Pb5Te2S3 (R-3m): the biaxial strain in the (0001) plane that gives a chosen in-plane stress

At which biaxial strain in the (0001) plane does the in-plane stress of Pb5Te2S3 (R-3m) come to 0.6 GPa? The tolerance is 0.1 GPa. Runs are done with PBEsol in VASP. The available settings are -1.6, -0.8, +0.8 and +1.6 %. No others can be run.

First setting +1.6 %. The value comes out as 1.1 GPa. More stretching needs more tensile stress. The value so far is too high. So -0.8 % is tried next. It gives -0.6 GPa.

The last two points on a straight line give about +0.89 % for the target. The run goes to +0.8 %, the nearest option, and gives 0.6 GPa. This is close enough. The search is complete after three runs.